The task is to find a crystal with a formation energy of −2.624 eV/atom among 11 crystals that contain strontium. A result within 0.100 eV/atom counts. We run MACE-MPA-0 in MACE, one candidate at a time.

We already know the volume per atom of every candidate from earlier calculations. Here they are.

| candidate | structure | volume per atom (Å³) |
|---|---|---|
| SrMnSi2 | I4/mmm | 20.756 |
| Sr2TiSnO6 | Pmm2 | 13.128 |
| BaSr2PbO | P4/mmm | 30.134 |
| Sr3ZrSn2O9 | Cmmm | 14.178 |
| SrHfAl2O6 | Imm2 | 10.607 |
| SrEuTeSe | R3m | 33.144 |
| SrZrAl2O6 | R32 | 10.531 |
| Sr2Zr7O16 | R-3 | 13.190 |
| Sr6GaN5 | P6_3/mcm | 21.266 |
| BaSrO2 | P-3m1 | 19.569 |
| Sr4Al2PN | Amm2 | 28.956 |

For crystals that contain strontium, past results show a trend. When the volume per atom is larger, the formation energy is mostly higher as well. We let this guide the search.

We begin with Sr4Al2PN. Its calculated formation energy is −0.411 eV/atom. Too high, so the next pick has a smaller volume per atom. That is Sr3ZrSn2O9, at 14.178 Å³, and it comes out at −2.682 eV/atom. We have found the crystal we were looking for. The search is over.